Among 12 crystals that contain copper, we looked for one with a mean nearest-neighbour distance of 2.5533 Å, allowing 0.0200 Å, and evaluated the candidates one by one with PBE+D3(BJ) in VASP 6.6.1.

The table gives the known mean atomic mass of every candidate.

```
candidate,structure,mean atomic mass (u)
MgCu2,cubic Laves,50.5
LiHf2CuSe5,Cmcm,91.4
NaCuO,I4/mmm,34.2
CuSn2,I4/mmm,100.3
GaCuSb2S5,P3m1,59.7
ScCuI2F2,P4mm,66.7
AlCuBr4,C2/m,68.4
Sc2CuSeS3,P-6m2,46.9
NaCuF2,P4/mmm,31.1
CuI,wurtzite,95.2
InCuCl4,C2/m,53.4
CuCl2,fluorite,44.8
```

In earlier results for crystals that contain copper, the mean nearest-neighbour distance was mostly larger where the mean atomic mass was higher. The search uses this as a guide.

The search began with ScCuI2F2, with a result of 2.3353 Å.

The result is under the target, so the next choice was CuI, with its higher mean atomic mass of 95.2 u. It gives 2.5809 Å.

The last two results, taken on a straight line, call for a mean atomic mass near 92.0 u, and the best match remaining, LiHf2CuSe5 with 91.4 u, gives 2.5641 Å.

That is close enough to the target, 2.5533 Å, and the search ends with this crystal after three runs.